**Which biaxial strain in the (010) plane gives TiWMo2Te8 (Pm) the required volume per atom**

We search for the biaxial strain in the (010) plane that brings the volume per atom of TiWMo2Te8 (Pm) to 25.648 Å³ within 0.070 Å³, using PBE+D3(BJ) in VASP. The available runs cover 0, +1.5, +3 and +4.5 % and no settings in between.

Starting at +1.5 %, the result is 24.666 Å³.

The current result is too low, and stretching a crystal usually gives it more volume. The search therefore tries +3 % next and obtains 25.176 Å³.

From the last two runs, a linear estimate gives about +4.4 %. The closest setting is +4.5 %, and it gives 25.607 Å³.

This lies within the tolerance around the target of 25.648 Å³, so the search stops after three runs.